This search goes through 10 crystals of space group R3 looking for a degree of spin polarisation near the Fermi level of 68 % within 2 %. The degree of spin polarisation near the Fermi level of each candidate comes from a separate PBEsol calculation in GPAW 26.7.0.

Earlier calculations give the volume per atom of all candidates, collected in the following table.

\begin{tabular}{lr}
\hline
candidate & volume per atom (Å³) \\
\hline
NbCr2AlS6 & 17.02 \\
TiFe3O6 & 9.75 \\
Fe3SO6 & 11.68 \\
Fe3RuSn4 & 15.99 \\
TiAl3O6 & 9.14 \\
FeNiBi2O6 & 11.36 \\
NiCu2WO6 & 10.18 \\
ScFe2RuO6 & 10.40 \\
Cr3ReSi4 & 12.29 \\
MnFe2BiO6 & 11.35 \\
\hline
\end{tabular}

Among crystals of space group R3, a larger volume per atom has mostly gone with a lower degree of spin polarisation near the Fermi level in earlier results, and the search uses this to choose candidates.

The first candidate is TiFe3O6, and its degree of spin polarisation near the Fermi level comes out at 92 %. Too high, so we pick a candidate with a larger volume per atom. Cr3ReSi4 has 12.29 Å³ and gives 3 %. Going by a straight line through the last two points, the target should sit at a volume per atom of about 10.43 Å³. The best match still available is ScFe2RuO6, with 10.40 Å³. Its result is 69 %. The calculation for ScFe2RuO6 gives 69 %, so the target is met. In all, three runs were needed.